Using GPAW with SCAN, we determined which biaxial strain in the (001) plane brings the volume per atom of CdTe (zinc blende) to 34.861 Å³, allowing a deviation of 0.030 Å³. Runs are available at 0, +1, +2 and +3 % and at no other settings.

A calculation at 0 % gives a value of 34.461 Å³.

Because stretching a crystal usually gives it more volume, a result that is too low points towards +1 %. The calculation at that setting gives 34.669 Å³.

The last two values, joined by a straight line, point to about +1.9 %. Since +2 % is the closest available setting, it was used next and gives 34.860 Å³.

This meets the target within the tolerance, and the search is therefore complete.